Worked example: choosing among tellurium-doped crystals that contain sulfur by substitution energy

Which of 9 tellurium-doped crystals that contain sulfur has a substitution energy of 0.915 eV, to within 0.040 eV? We calculate the substitution energy for one candidate at a time, using PBE+D3(BJ) in GPAW 26.7.0. The table below lists, for each candidate, the change in volume per atom obtained in earlier calculations.

```
candidate,crystal structure,defect,change in volume (%)
Hf3SeS5,P3m1,"Te-doped, cell of 36 atoms",2.047
NbW3S8,Pmm2,"Te-doped, cell of 24 atoms",3.199
W2Mo2SeS7,P3m1,"Te-doped, cell of 48 atoms",1.476
Sn3SeS5,P3m1,"Te-doped, cell of 36 atoms",1.901
In2SeS,P-6m2,"Te-doped, cell of 32 atoms",1.405
Ga2SeS,P3m1,"Te-doped, cell of 32 atoms",2.679
MoSeS,C2/m,"Te-doped, cell of 24 atoms",2.517
Mo2SeS3,P-3m1,"Te-doped, cell of 36 atoms",0.970
TaMoSe2S2,P-6m2,"Te-doped, cell of 24 atoms",1.314
```

To guide the choice, we use what earlier results for tellurium-doped crystals that contain sulfur show, namely that a larger change in volume per atom usually comes with a higher substitution energy.

1. The first candidate is Te-doped MoSeS, and its substitution energy comes out as 1.264 eV.
2. This is too high, so we turn to a crystal with a smaller change in volume per atom: Te-doped Sn3SeS5, whose change in volume per atom is 1.901 %. It gives 0.925 eV.

We have therefore found the crystal we were looking for, after two runs in total.